The task is to find, among 12 elemental crystals, a crystal with a Drude plasma energy of 6.7 eV. The tolerance is 0.2 eV. The calculations use revPBE in SIESTA 5.4.2, one candidate at a time. We already have the volume per atom of each candidate from earlier calculations. The values are as follows.

| candidate | structure | volume per atom (Å³) |
|---|---|---|
| Zn | hcp | 14.153 |
| Nb | bcc | 18.369 |
| Rh | fcc | 14.284 |
| W | bcc | 16.386 |
| Al | fcc | 16.370 |
| Mo | bcc | 15.973 |
| Na | bcc | 38.430 |
| Ir | fcc | 14.642 |
| Li | bcc | 20.800 |
| Ta | bcc | 18.481 |
| Li | fcc | 20.660 |
| Hf | hcp | 22.828 |

Within elemental crystals, crystals with a larger volume per atom mostly show a lower Drude plasma energy. This comes from earlier results. It guides which candidate we try.

We start with Rh. The calculation gives 9.7 eV.

Since the result is too high, the next candidate has a larger volume per atom. It is Hf, whose volume per atom is 22.828 Å³. The calculation gives 4.1 eV.

By a straight line through the last two results, the target lies near a volume per atom of 18.861 Å³. We take Ta, whose volume per atom of 18.481 Å³ is closest among those left. It gives 8.6 eV.

Drawing a straight line through the two latest results gives a volume per atom of about 20.316 Å³. The nearest candidate left is Li (fcc), with a volume per atom of 20.660 Å³. Its result is 6.6 eV.

The result lies within the tolerance. So this is the crystal sought.